The electron affinity of films that contain antimony: a screening study

PBEsol calculations in Quantum ESPRESSO, done one candidate at a time, are used to find which of 14 films that contain antimony has an electron affinity within 0.06 eV of 3.14 eV. The table below gives the mean nearest-neighbour distance for each candidate, taken from earlier calculations.

| candidate | crystal structure | film | mean nearest-neighbour distance (Å) |
|---|---|---|---|
| KSbO2(001) | C2/c | 6.9 Å | 2.1452 |
| GaSb(10-10) | wurtzite | 7.5 Å | 2.6099 |
| NaZnSb(100) | P4/nmm | 8.8 Å | 2.8073 |
| In3SbP2(11-20) | P3m1 | 6.5 Å | 2.5814 |
| SrCuSb(11-20) | P6_3/mmc | 6.7 Å | 2.7346 |
| In2SbN(11-20) | R3m | 3.9 Å | 2.2541 |
| KCdSb(100) | P4/nmm | 11.9 Å | 3.0750 |
| CaSb2O6(11-20) | P-31m | 7.9 Å | 1.9946 |
| AlSb(110) | zinc blende | 4.4 Å | 2.6133 |
| GaInSbP(11-20) | P3m1 | 8.4 Å | 2.4869 |
| Al3Sb2As(010) | Imm2 | 12.7 Å | 2.5287 |
| InSb(110) | zinc blende | 9.2 Å | 2.8106 |
| Na6BiSb(11-20) | P-6m2 | 10.7 Å | 3.0835 |
| Ga3Sb2As(100) | I-4m2 | 8.4 Å | 2.5440 |

Earlier results for films that contain antimony show that those with a larger mean nearest-neighbour distance mostly have a smaller electron affinity, and we use this to guide the choice.

First, GaInSbP(11-20) is calculated, with a result of 3.93 eV. The result is too high. Going to a larger mean nearest-neighbour distance leads us to InSb(110) (mean nearest-neighbour distance 2.8106 Å), with a result of 3.87 eV. Because the last result is too high, the next choice is Na6BiSb(11-20), a crystal with a larger mean nearest-neighbour distance (3.0835 Å). It gives 3.16 eV. The result is within the tolerance, so this is the crystal we were looking for.